A search of crystals that contain zirconium for a specified density

The task was to identify which of 12 crystals that contain zirconium has a density of 6.324 g/cm³ within 0.200 g/cm³. The density was computed successively for individual candidates with SCAN in GPAW.

The known values of the mean atomic mass for the candidates are given in the following table.

```
candidate	structure	mean atomic mass (u)
ZrCu2Ag	Heusler	81.5
ZrHf2CN2	Pm	81.4
ZrIrAs	half-Heusler	119.5
MgZrInIr	F-43m	105.6
ZrP	P6_3/mmc	61.1
ZrCdCu2	Heusler	82.7
LuZrHf2	Pmm2	155.8
CaZrIn3Sn3	P4mm	104.0
ZrCu2Au	Heusler	103.8
ZrZn2	cubic Laves	74.0
BaZrO3	cubic perovskite	55.3
ZrAlCu2	Heusler	61.3
```

For crystals that contain zirconium, earlier results indicate that the density is mostly higher where the mean atomic mass is higher. The search made use of this relation. The search started with ZrCu2Ag, whose density comes out as 8.867 g/cm³. As the result exceeds the target, we turned to a crystal with a lower mean atomic mass, namely BaZrO3 (55.3 u), which yields 6.215 g/cm³. The result lies within the tolerance, and this crystal is therefore the one sought.